Calculations with G0W0@PBE in VASP are used to determine the biaxial strain in the (001) plane at which SiGe (zinc blende) attains a minimum direct gap of 2.547 eV, to within 0.010 eV. The geometries on which these values rest were obtained earlier by relaxation with PBEsol. At our disposal are runs at the settings -2.25, -1.5, -0.75 and 0 % and at no others, and it is within this set that the answer has to be found.

Starting at 0 %, one obtains 2.471 eV. Since the first run used a boundary setting and fell short of the target, there was no choice about the direction in which to proceed. The following run, with -1.5 %, gave 2.602 eV.

The last two runs, joined by a straight line, suggest that the target is reached at about -0.87 %. We therefore take -0.75 %, the nearest setting, and obtain 2.540 eV. With this value inside the tolerance, the search comes to an end.